This search determines which of 11 films with (11-20) faces reaches an ionisation energy of 4.58 eV within 0.08 eV. The ionisation energy is obtained with TPSS in VASP, for one candidate per run. Structural relaxation was performed separately, with r2SCAN. Values of band gap for all candidates are available from earlier calculations and are given in the table.

| candidate | crystal structure | film | band gap (eV) |
|---|---|---|---|
| SnPbTeSe(11-20) | R3m | 8.8 Å | 0.945 |
| ScAlN2(11-20) | P3m1 | 10.0 Å | 2.300 |
| TiSi3C4(11-20) | P3m1 | 7.8 Å | 0.837 |
| LaSeF(11-20) | P6_3/mmc | 8.4 Å | 2.155 |
| AlBN2(11-20) | P3m1 | 5.7 Å | 2.570 |
| Ga2AsP(11-20) | R3m | 11.8 Å | 1.049 |
| CdPbTeS(11-20) | R3m | 8.4 Å | 1.339 |
| NaSnP(11-20) | P6_3mc | 9.8 Å | 0.245 |
| Zn3SeS2(11-20) | P3m1 | 5.8 Å | 2.441 |
| K2PtC2(11-20) | P-3m1 | 7.6 Å | 0.395 |
| Cd2TeSe(11-20) | P3m1 | 6.7 Å | 1.881 |

The choice is guided by earlier results for films with (11-20) faces: in these, the ionisation energy is mostly higher where the band gap is larger.

The first candidate is Ga2AsP(11-20). Its ionisation energy is 5.09 eV. The value is too high. TiSi3C4(11-20), with its smaller band gap of 0.837 eV, is calculated next and yields 4.60 eV. The value lies within the tolerance around the target of 4.58 eV, so this crystal is the one sought.